**Finding a crystal with a chosen electron affinity among films with (100) faces**

Using VASP with TPSS, we calculate the electron affinity of one candidate at a time until one of the 10 films with (100) faces comes within 0.2 eV of 4.1 eV. Keep in mind that the structures were not relaxed with the same method: the relaxation was done with PBEsol. Before starting, it helps to look at what is already known. The band gap of each candidate has been calculated before and is given below.

| candidate | crystal structure | film | band gap (eV) |
|---|---|---|---|
| HfO2(100) | – | 7 Å, O at the surface | 3.841 |
| Zr2SeO3(100) | – | 10 Å, Se at the surface | 0.780 |
| Ga2InN3(100) | Cmc2_1 | 9.9 Å | 1.286 |
| SnSiO4(100) | Pmn2_1 | 8.9 Å | 0.713 |
| ZrO2(100) | P4_2/nmc | 5.4 Å | 2.732 |
| Ag2Se(100) | P2_12_12_1 | 4.5 Å | 1.391 |
| GeSnO4(100) | Cmmm | 12.9 Å | 0.920 |
| HgCdTe2(100) | Pmn2_1 | 4.6 Å | 2.048 |
| BaSrZr2O6(100) | I-42m | 8.7 Å | 3.755 |
| AlPO4(100) | I-4 | 10.1 Å | 4.277 |

Earlier results for films with (100) faces suggest a trend: a larger band gap usually comes with a smaller electron affinity. The choice of candidates follows this trend.

We start with BaSrZr2O6(100). Its electron affinity is 2.0 eV.

Too low. We therefore choose ZrO2(100), with a smaller band gap of 2.732 eV, and obtain 1.9 eV.

With ZrO2(100), the result moved away from the target although the band gap pointed the other way. We take this into account and go on. We fell short, so next comes GeSnO4(100), whose band gap of 0.920 eV is smaller. Its result is 7.1 eV.

The linear estimate gives a band gap of about 1.965 eV. The nearest candidate left is HgCdTe2(100), whose band gap is 2.048 eV, and its result is 3.3 eV.

Fitting a straight line through the last two points, we aim for a band gap of about 1.811 eV. That leads us to Ag2Se(100) (1.391 eV), which gives 4.1 eV.

This result agrees with 4.1 eV within the tolerance, and the search ends with this crystal after five runs.